# Finding the strain along [110] under uniaxial stress that gives Zr2Nb2N3 (I4/mmm) a chosen density

At what strain along [110] under uniaxial stress does the density of Zr2Nb2N3 (I4/mmm) reach 7.52 g/cm³, within 0.01 g/cm³? Calculations with PBE in Quantum ESPRESSO 7.5 answer this. The choice of setting is limited to 0, +1.2, +2.4 and +3.6 %.

The first run, at 0 %, gives 7.56 g/cm³. Current value: too high. Because stretching a crystal usually lowers its density, we move to +2.4 %. Result: 7.48 g/cm³. Assuming a straight line through the last two runs, the target falls at about +1.2 %. The nearest setting, +1.2 %, gives 7.52 g/cm³. This is within the tolerance. The search ends.